**Matching a wanted mean nearest-neighbour distance within crystals that contain tin: a computational search**

Using VASP with PBEsol, we calculate the mean nearest-neighbour distance of 14 crystals that contain tin, one at a time, until one reaches 2.6672 Å within 0.0400 Å. The candidates and their known mean atomic mass are as follows.

| candidate | structure | mean atomic mass (u) |
|---|---|---|
| Hg6Sn2TeSe7 | Pm | 133 |
| SrCdSn2O6 | R3 | 53 |
| Sr2MgSn2O7 | P-42_1m | 46 |
| SiSn3 | I-42d | 96 |
| Cu2AgSn | Amm2 | 88 |
| SnTeO5 | Amm2 | 47 |
| Si4Ge4Sn3Pb | P1 | 81 |
| Ge2SnS3 | P3m1 | 60 |
| Na2FeSnS4 | I-42m | 44 |
| CdSn2O3 | P2_1/m | 66 |
| Ba3SrSn2O8 | Cm | 62 |
| Hg3Sn | C2/m | 180 |
| K2SnI6 | Fm-3m | 106 |
| Au3SnBi2 | C2/m | 188 |

Since earlier results for crystals that contain tin mostly pair a higher mean atomic mass with a larger mean nearest-neighbour distance, we choose candidates accordingly.

Our first calculation, for Si4Ge4Sn3Pb, yields 2.4748 Å.

Since the value falls short, we try K2SnI6, whose mean atomic mass is higher at 106 u. It gives 3.1203 Å.

A straight line through the last two results puts the target at a mean atomic mass of about 88 u. The closest remaining candidate is Cu2AgSn (88 u), which gives 2.6855 Å.

With this result the crystal meets the target of 2.6672 Å, and we stop after three runs.